Calculations with CHGNet 0.3.0, run in the chgnet package, are used to locate the strain along [001] under uniaxial stress at which the volume per atom of Ga2O3 (C2/m) comes to 10.954 Å³, with a tolerance of 0.005 Å³. Calculations are available at -1.5, -0.75, 0, +0.75 and +1.5 % and at no other settings.

We begin at −1.5 %, where the calculation yields 10.903 Å³. With the current result too low, the next step follows from the fact that stretching a crystal usually gives it more volume. That step is 0 %, and its value is 10.955 Å³. That is close enough to the target of 10.954 Å³, so no further run is needed. Exactly 10.954 Å³ would, by interpolation, correspond to roughly −0.029 %.